Which of 9 crystals that contain lithium has a band gap of 5.8 eV, to within 0.2 eV? The band gap is obtained candidate by candidate from PW91 calculations in VASP. A relaxation with PBE preceded these calculations and supplied the crystal structures.

The candidates and their previously known mean atomic mass are as follows.

```
candidate            mean atomic mass (u)
LiAlO2 (R-3m)                        16.5
LiInO (P4/mmm)                       45.9
Li2PbSb2O7 (I4/mmm)                  48.0
LiScF4 (R-3m)                        21.3
LiBiO3 (R-3c)                        52.8
Li2TaAsO6 (R3)                       36.6
Li2Pd2PtSN8 (C2/m)                   40.4
Li2PdO2 (Immm)                       30.5
Li2NbBiO6 (R-3)                      41.2
```

The choice of candidates rests on a trend seen in earlier results for crystals that contain lithium, where a higher mean atomic mass mostly comes with a smaller band gap. The first candidate is LiBiO3, with a band gap of 0.6 eV. Since the result is too low, Li2PdO2 is chosen next for its lower mean atomic mass (30.5 u). Its calculation yields 1.2 eV. This is too low, so a crystal with a lower mean atomic mass is taken next: LiAlO2, whose mean atomic mass is 16.5 u. It gives 6.2 eV. A linear estimate from the last two results puts the target near a mean atomic mass of 17.6 u. The nearest remaining candidate is LiScF4, at 21.3 u, which yields 5.9 eV. This crystal is therefore the one sought, and the search ends.